### Picking a crystal by its Young's modulus among crystals that contain lead

The goal: among 12 crystals that contain lead, find a Young's modulus of 192 GPa. Within 5 GPa is fine. The Young's modulus comes from SevenNet-l3i5, run in SevenNet, candidate by candidate.

Each candidate has a known formation energy from earlier calculations. They are listed below.

\begin{tabular}{lr}
\hline
candidate & formation energy (eV/atom) \\
\hline
TaAlPb2O6 (P4/mmm) & -2.1975 \\
FeSnPb (Ima2) & 0.2054 \\
ScNbPb2O6 (Amm2) & -2.2537 \\
Ba3TaPb2O9 (P4/mmm) & -2.1728 \\
Ba2HfPbO6 (P4/mmm) & -2.5319 \\
Mn2Cu2PbAs (P4mm) & 0.1348 \\
Sr2HfPbO6 (Fm-3m) & -2.4975 \\
Si3Pb3N8 (R3) & 0.2334 \\
HfTiPb2O6 (Amm2) & -2.4330 \\
NaYPb2O6 (P4/mmm) & -1.4384 \\
Sn3PbSeS3 (Imma) & -0.4381 \\
CdPbSb4O12 (P-31m) & -1.4091 \\
\hline
\end{tabular}

In crystals that contain lead, earlier results link the two the other way round. A higher formation energy mostly means a lower Young's modulus. We let that steer the choice.

For Si3Pb3N8, the Young's modulus is 105 GPa. That's our starting point. That's below the target. We go for a lower formation energy: NaYPb2O6, with -1.4384 eV/atom. Result: 115 GPa. Below target. Next is Sr2HfPbO6, whose formation energy is lower, at -2.4975 eV/atom. We get 171 GPa. The value is too low, so we move to a lower formation energy. We take Ba2HfPbO6 (-2.5319 eV/atom) and get 192 GPa. Good. This is the crystal we wanted.